In this example we search 12 crystals of space group R-3m for a bulk modulus of 223.56 GPa, allowing 8.00 GPa, and we calculate the bulk modulus of one candidate at a time with PET-MAD-S 1.6 in UPET.

Each candidate's volume per atom is already available from earlier calculations, and the table below sets these values out.

```
candidate	volume per atom (Å³)
Zr2Hf2C3N	12.64
MoSn3S8	23.62
Mg6As3P	22.89
Zr2SeC	16.55
Zr7C3N4	12.59
ScAlN2	9.75
Hf2Ta3C5	11.61
CdPbSe2	26.06
Sc2GeS	19.49
ZrAlN2	10.27
Sc4GaN5	10.87
Hf2Mo3C5	11.06
```

Our choice is guided by earlier results for crystals of space group R-3m, in which a larger volume per atom mostly went along with a lower bulk modulus.

Beginning with MoSn3S8, we find a bulk modulus of 40.95 GPa.

Since the value is too low, the search turns to a smaller volume per atom, choosing Hf2Mo3C5 (11.06 Å³). It gives 269.90 GPa.

A straight line through the last two results puts the target at a volume per atom of about 13.60 Å³. Of the crystals left, Zr2Hf2C3N comes nearest, with 12.64 Å³, and it gives 219.59 GPa.

With this result inside the tolerance, we have found the crystal we were looking for.